At which thickness of a film with (110) faces does the band gap of MgO (rock salt) come to 2.05 eV within 0.01 eV? This was determined from a series of LDA calculations performed with CP2K 2026.2. All calculations used structures that had been relaxed beforehand with r2SCAN. Runs are available at 6, 10.4, 14.9 and 19.3 Å and at no other settings.

At 10.4 Å, the calculated value is 1.95 eV. This is too low, and since a single run does not indicate which direction to take, a second run was performed at 6 Å. It gives 1.83 eV.

The last step went in the wrong direction, so the next run was made on the other side, at 19.3 Å. It gives 2.05 eV. This lies within the tolerance, and the search ends here.